We look for a crystal with a minimum direct gap of 1.3 eV, allowing 0.1 eV, among 11 crystals that contain lithium. One candidate at a time is calculated with PBEsol in VASP.

Previous calculations provide the volume per atom of each candidate. They are listed in the table below.

```
candidate	structure	volume per atom (Å³)
LiAsSe2	R3m	20.61
Li2PdO2	Immm	10.24
Li2CuBr3	P-3m1	19.31
KLiCdTe2	I-4m2	30.19
LiTaS3	R3c	18.51
LiTaO3	Fd-3m	13.71
Li2MgC2O6	R-3	9.09
NaLiAs2Se4	Cm	22.41
LiMgN	half-Heusler	10.20
LiAg7O4	R-3m	16.64
LiHf2BiO6	I-42m	12.80
```

Within crystals that contain lithium, the minimum direct gap has mostly been smaller where the volume per atom is larger, according to earlier results. This rule, limited to crystals that contain lithium, steers the choice of candidates.

For Li2MgC2O6, the first candidate, the calculated minimum direct gap is 5.2 eV. Since the result lies above the target, we turn to a crystal with a larger volume per atom. This is KLiCdTe2, at 30.19 Å³, and it gives 1.3 eV. The search ends with KLiCdTe2, whose value of 1.3 eV meets the target of 1.3 eV. It took two runs.